Calculations with PBEsol in VASP are made for one candidate at a time, to find which of 11 crystals of space group Pmn2_1 has a density of 4.58 g/cm³ within 0.20 g/cm³. For every candidate, the mean atomic mass is already available, as listed below.

| candidate | mean atomic mass (u) |
|---|---|
| GaInAsP | 73 |
| NbIr2MoSi2 | 105 |
| VSO | 33 |
| VNiAs2 | 65 |
| RuAsP | 69 |
| K2Na2PCl | 32 |
| Ti2NiIrSi2 | 67 |
| HfTi3N2 | 58 |
| ZrCoSi2 | 52 |
| In2TeS | 97 |
| ScGaN2 | 36 |

It is known from earlier results for crystals of space group Pmn2_1 that the density is mostly higher when the mean atomic mass is higher. The search is directed accordingly. As the first candidate, GaInAsP is calculated, and its density comes out as 5.03 g/cm³. The result exceeds the target, and a candidate with a lower mean atomic mass is therefore chosen, namely RuAsP (69 u). It yields 7.43 g/cm³. With RuAsP, the search moves away from the target despite the rule of thumb, indicating that the mean atomic mass is not all that counts. Further candidates are considered. Since the target has been exceeded, ScGaN2 is chosen for its lower mean atomic mass of 36 u, and it gives 4.69 g/cm³. The crystal sought is thus found after three runs.